Using VASP with PBEsol, we search for the share of Ga replaced by Al at which the lattice parameter a of LiGaO2 (R-3m) comes to 2.80 Å within 0.01 Å. The calculations are limited to a fixed set of settings, namely 0, 33.3, 66.7 and 100 %.

The first run, at 66.7 %, gives 2.84 Å. The result lies above the target. To learn which way to go, we add a run at 33.3 %, which gives 2.88 Å. The result went in the wrong direction. A run at 100 %, on the other side, gives 2.80 Å. This is close enough to the target of 2.80 Å, within the tolerance, and the search ends after three runs.